The search seeks, among 9 crystals with the half-Heusler structure that contain antimony, one with a maximum zone-centre phonon frequency without LO shift of 151 cm⁻¹ to within 3 cm⁻¹, calculating each candidate in turn with r2SCAN in VASP. Earlier calculations provide the volume per atom for every candidate, as shown below.

```
candidate  volume per atom (Å³)
HfIrSb                   20.769
LaPtSb                   26.619
MgAgSb                   22.960
NbCoSb                   17.438
ScNiSb                   18.775
LuNiSb                   20.180
MnPtSb                   19.960
CuPtSb                   18.851
InNiSb                   20.081
```

For crystals with the half-Heusler structure that contain antimony, earlier results indicate that the maximum zone-centre phonon frequency without LO shift mostly falls as the volume per atom rises: a larger volume per atom usually means a lower maximum zone-centre phonon frequency without LO shift. This informs the selection. Calculation begins with LuNiSb, whose maximum zone-centre phonon frequency without LO shift is 189 cm⁻¹. Too high, so the search turns to a larger volume per atom, choosing MgAgSb (22.960 Å³), which gives 171 cm⁻¹. The last two results, joined by a straight line, point to a volume per atom near 26.049 Å³. Among those left, LaPtSb at 26.619 Å³ is closest, and it gives 152 cm⁻¹. This crystal meets the criterion, and the search concludes after three runs.